At what pressure does the density of BaSnSO2 (P4/mmm) come to 5.84 g/cm³, within 0.02 g/cm³? This is answered by calculations with PBE+D3, carried out in CP2K. The data set contains runs for 0, 2, 4 and 8 GPa, and for no other settings.

A first run is made at 0 GPa. It gives 5.72 g/cm³. The value so far is too low. Since pressure raises the density, the next run uses 4 GPa, which gives 5.97 g/cm³. A straight line through the last two runs reaches the target at about 1.9 GPa. The nearest available setting is 2 GPa, which gives 5.85 g/cm³. The result is within the tolerance, so the search stops here.

The runs described above are summarised in the table below, in the order in which they were performed.

| pressure (GPa) | density (g/cm³) |
|---|---|
| 0 | 5.72 |
| 4 | 5.97 |
| 2 | 5.85 |